# Selection by band gap within a set of crystals of space group P-4m2

We look for a crystal among 10 crystals of space group P-4m2 whose band gap is 1.9 eV, to within 0.1 eV. Each candidate is calculated in turn, using PW91 in FLEUR MaX-R8.1. The atomic positions and cell shapes were taken from a prior PBE relaxation. The known mean atomic mass of each candidate is given in the following table.

| candidate | mean atomic mass (u) |
|---|---|
| In2SbN | 91.35 |
| In2SbP | 95.59 |
| GaAlP2 | 39.66 |
| TaAlO4 | 45.32 |
| ScNbO4 | 33.64 |
| YNbO4 | 40.97 |
| Cd2TeS | 96.12 |
| In2SbAs | 106.58 |
| LiMg2In2Ir3 | 107.73 |
| Al2SbP | 51.67 |

The choice of candidates follows a trend seen in earlier results for crystals of space group P-4m2. In these, a higher mean atomic mass usually comes with a smaller band gap.

First, In2SbAs is calculated. The result is 0.0 eV. The result falls short of the target. So we choose Al2SbP, whose mean atomic mass is lower at 51.67 u. Its result is 0.7 eV. The target is higher than this result. A candidate with a lower mean atomic mass is therefore chosen. ScNbO4, at 33.64 u, gives 1.9 eV. This matches the target of 1.9 eV within the tolerance. It is the crystal that was sought.